Finding a target formation energy among crystals of three elements

This search goes through 8 crystals of three elements, calculating the formation energy of each in turn with r2SCAN in GPAW 26.7.0, until one reaches -0.775 eV/atom within 0.040 eV/atom. Listed below: the known mean atomic mass of all candidates.

<table>
<tr><th>candidate</th><th>structure</th><th>mean atomic mass (u)</th></tr>
<tr><td>TiNbS4</td><td>Pmn2_1</td><td>44.84</td></tr>
<tr><td>ZrTa2Si6</td><td>C222</td><td>69.07</td></tr>
<tr><td>SrCaN</td><td>P2/m</td><td>47.24</td></tr>
<tr><td>ZnGeTe2</td><td>P4/mmm</td><td>98.30</td></tr>
<tr><td>ZrSnTe4</td><td>Cmmm</td><td>120.06</td></tr>
<tr><td>TiWSi4</td><td>Cmmm</td><td>57.34</td></tr>
<tr><td>MgAl2O4</td><td>spinel</td><td>20.32</td></tr>
<tr><td>MgZnTe2</td><td>R-3m</td><td>86.22</td></tr>
</table>

The choice is guided by earlier results for crystals of three elements: where the mean atomic mass is higher, the formation energy is mostly higher too.

First up: MgZnTe2, with a formation energy of -0.570 eV/atom. That is too high, so a crystal with a lower mean atomic mass is next: ZrTa2Si6, whose mean atomic mass is 69.07 u. It gives -0.473 eV/atom. Contrary to the rule of thumb, ZrTa2Si6 takes the result away from the target, showing that mean atomic mass is not the whole story. Searching continues. Since the result exceeds the target, SrCaN follows, with a lower mean atomic mass of 47.24 u, and yields -0.758 eV/atom. The search ends here, after three runs: this crystal meets the target, -0.775 eV/atom.